A minimum direct gap of 0.33 eV, within 0.06 eV, is the target. The 14 candidates are crystals of four elements, and each is calculated individually with r2SCAN+rVV10 in VASP 6.6.1. The geometries used here come from an earlier relaxation with r2SCAN+D3(BJ).

The table below gives the known mean atomic mass for every candidate.

```
candidate    structure  mean atomic mass (u)
ZrSnSeS3          P3m1                  64.2
CdMoTeO6       P-42_1m                  48.0
AlB4As2N3           Cm                  26.2
BiSb5Te7Se2         Cm                 124.6
CuSbP2Se6           C2                  72.1
VReMo2S8          Imm2                  57.1
InB4As2N3           Cm                  35.0
GaB4As2N3           Cm                  30.5
Zr2HfSe3S3        P3m1                  77.1
BiSbTe2Se       P2_1/m                 133.0
SnBiPS6             R3                  61.2
GaBiTeSe2          R3m                 112.8
WMoTeS3             Pm                  83.9
Zn2SiGeSe6          R3                  70.5
```

The choice of candidates rests on earlier results for crystals of four elements. In these, the minimum direct gap is mostly smaller where the mean atomic mass is higher.

The first candidate is ZrSnSeS3. Its minimum direct gap comes out as 1.59 eV.

The result is above the target. The next candidate, GaBiTeSe2, has a higher mean atomic mass of 112.8 u and gives 1.02 eV.

Since the result lies above the target, a crystal with a higher mean atomic mass is taken next: BiSbTe2Se, at 133.0 u, which gives 0.34 eV.

With this result, the target of 0.33 eV is met within the tolerance. The crystal sought has thus been found.